Which of 14 crystals that contain iodine has an effective hole mass of 4.20 mₑ, within 0.06 mₑ? To answer this, PBE calculations are run in CP2K on one candidate after another.

For each candidate, the minimum direct gap is already known from earlier calculations. These values are listed below.

| candidate | minimum direct gap (eV) |
|---|---|
| Cs2Ge2I3Br3 (Pmmm) | 0.564 |
| CsPbICl2 (Pmmm) | 2.914 |
| Na6IBrO2 (P4/mmm) | 1.905 |
| MgScS2I (I-4m2) | 1.998 |
| Cs2LiPb3I9 (P-3m1) | 1.430 |
| Cd2As3I (C2/c) | 1.076 |
| Tl2ICl (P4/mmm) | 1.921 |
| Cs2Pb2I3Br3 (Pmmm) | 1.367 |
| Tl2SnPbI6 (P4/mmm) | 0.771 |
| Sr2H3I (P-3m1) | 2.862 |
| BaBIF4 (F-43m) | 4.889 |
| CsPbIBr2 (Pmmm) | 2.574 |
| InI (CsCl type) | 1.289 |
| Ba2IN (R-3m) | 1.147 |

Earlier results suggest a useful rule for crystals that contain iodine: where the minimum direct gap is larger, the effective hole mass is mostly larger as well. The search followed this rule in choosing candidates.

Starting with Cd2As3I, the calculated effective hole mass is 0.51 mₑ.

Since the result lies below the target, the next candidate should have a larger minimum direct gap. This is BaBIF4, with 4.889 eV, and its calculation gives 4.18 mₑ.

The result agrees with the target of 4.20 mₑ within the tolerance, and the search among the crystals ends here.